The question was which of 15 crystals that contain chromium would reach a maximum instantaneous d-shell moment of 3.006 μB, to within 0.070 μB. To answer it, the maximum instantaneous d-shell moment was calculated for one candidate after another with PBEsol+DMFT, using w2dynamics. Before these calculations, all structures had been relaxed with r2SCAN. DMFT describes the paramagnet at 600 K.

Before the search, the maximum lasting d-shell moment of each candidate was collected from earlier calculations:

| candidate | max. lasting moment of a d shell (μB) |
|---|---|
| TaCrN (P4/nmm) | 0.02 |
| Cr4GaIn (P4/nmm) | 0.95 |
| Cr4BC (I422) | 0.22 |
| TiCr2Ga5 (I4/mmm) | 3.13 |
| Nb2CrMoN2 (P4mm) | 0.12 |
| Ta2CrRuN2 (P4mm) | 1.07 |
| MgCrN2 (P6_3/mmc) | 0.10 |
| CrWPO (P4/nmm) | 3.37 |
| Cr2AlN (P6_3/mmc) | 1.80 |
| CrB3 (R-3m) | 0.09 |
| Ti3CrN4 (Pm-3m) | 2.30 |
| BaCr3O4 (Cmmm) | 3.85 |
| TiCrN2 (P4/mmm) | 2.47 |
| Mg2CrMoN4 (P-3m1) | 0.17 |
| CrCo10W (Cm) | 0.57 |

Earlier results showed a trend for crystals that contain chromium: those with a larger maximum lasting d-shell moment mostly had a larger maximum instantaneous d-shell moment. This guided which candidate was tried.

I started with Cr4BC, which gave 1.902 μB.

This was too low, so a crystal with a larger maximum lasting d-shell moment was chosen next: TiCrN2, whose maximum lasting d-shell moment was 2.47 μB. It gave 2.836 μB.

A straight line through the last two results put the target at a maximum lasting d-shell moment of about 2.88 μB. Of the remaining candidates, TiCr2Ga5 came closest, with 3.13 μB, and it gave 3.478 μB.

The search was stopped because no untried candidate had a maximum lasting d-shell moment between 2.47 μB and 3.13 μB, which was the range where the results and the search rule placed the wanted crystal. The nearest value found was 2.836 μB, for TiCrN2.